### Searching crystals of space group P-3m1 that contain sulfur for a target Fermi velocity

The question is which of 8 crystals of space group P-3m1 that contain sulfur has a Fermi velocity of 1.069 ×10⁵ m/s within 0.090 ×10⁵ m/s. To answer it, we calculate the Fermi velocity with PBE in VASP, taking the candidates one by one. The table below lists the mean atomic mass of every candidate, which is known in advance.

```
candidate  mean atomic mass (u)
VMoS2                        53
TiCuS2                       44
ScTaS2                       73
VCuS2                        45
LiVS2                        31
TiFeS2                       42
NaVS2                        35
TiCrS2                       41
```

Our choice is guided by earlier results for crystals of space group P-3m1 that contain sulfur, in which a higher mean atomic mass mostly went along with a higher Fermi velocity. The first candidate is ScTaS2, and the calculation gives a Fermi velocity of 3.179 ×10⁵ m/s. This is too high, so a crystal with a lower mean atomic mass is chosen next: VMoS2, with a mean atomic mass of 53 u. It gives 4.370 ×10⁵ m/s. The result for VMoS2 moved away from the target, against the rule of thumb, so the mean atomic mass is evidently not all that counts. We nevertheless continue the search. As the last result is too high, we pick LiVS2, whose mean atomic mass of 31 u is lower, and find 1.007 ×10⁵ m/s. Since this is within the tolerance of the target, this crystal is the one we were looking for.